**Screening of crystals of three elements for a target transverse speed of sound**

Which of 13 crystals of three elements has a transverse speed of sound of 1.48 km/s, within 0.10 km/s? The transverse speed of sound is calculated with MACE-MPA-0 in MACE 0.3.16, one candidate at a time. The table below lists the candidates together with their mean nearest-neighbour distance, as obtained in earlier calculations.

```
candidate         mean nearest-neighbour distance (Å)
Mn2PdPt (Pmmm)                                  2.708
Zr4H7O (P-43m)                                  2.106
Ti3Al2Mo (P-3m1)                                2.701
ZrZn2In (P4/mmm)                                2.956
YNbN2 (P3m1)                                    2.287
NbWC (P3m1)                                     2.142
CoAgAu2 (Pmm2)                                  2.816
Ba4CaO5 (I4/m)                                  2.592
Si2N2O (Cmc2_1)                                 1.677
Be3CuS4 (P-43m)                                 2.144
Cs3CuGe4 (Pmmn)                                 2.962
CoNi2Pd (C2/m)                                  2.518
TiTaW2 (P4/mmm)                                 2.782
```

Among crystals of three elements, those with a larger mean nearest-neighbour distance have mostly been found to have a lower transverse speed of sound. The choice is guided accordingly. A first calculation is made for ZrZn2In, giving 2.83 km/s. The value exceeds the target. Next, Cs3CuGe4 is chosen for its larger mean nearest-neighbour distance (2.962 Å), and 1.39 km/s is obtained. This is the crystal that was sought, and the search ends after two runs.